A target band gap among crystals that contain magnesium

Among 13 crystals that contain magnesium, we look for one whose band gap is 1.79 eV, to within 0.08 eV. Each candidate is calculated in turn with LDA, using GPAW with local orbitals. The structures used here are not relaxed with the present method but had been relaxed earlier with r2SCAN. What we know in advance is the mean atomic mass of each candidate, shown in the table below.

```
candidate	mean atomic mass (u)
Mg2BeCd2HgS6 (Pm)	56
Mg2SeS (R-3m)	40
MgCdHgTe3 (Imm2)	120
MgBeSi2As4 (I-4)	49
Mg3HgTe4 (P-43m)	98
MgHg3Te4 (P-43m)	142
Mg2SeS (P3m1)	40
Mg3Zn2Pb3S8 (C2/m)	68
MgBePb2As4 (I-4)	93
Mg2SeS (Pmmn)	40
MgBeGe2As4 (I-4)	60
MgZnO2 (Cm)	30
MgCu2SnS4 (I-4)	50
```

For crystals that contain magnesium, previous results indicate that the mean atomic mass and the band gap tend to move in opposite directions, those with a higher mean atomic mass mostly having a smaller band gap. We use this to pick candidates.

The search starts with MgBePb2As4. Its band gap is 0.00 eV.

The value falls short, so we pick MgZnO2, whose mean atomic mass is lower at 30 u. It yields 2.01 eV.

Too high. Following the rule of thumb, we choose Mg2SeS (R-3m), whose mean atomic mass of 40 u is higher, and find 1.79 eV.

This crystal satisfies the search, which ends here after three runs.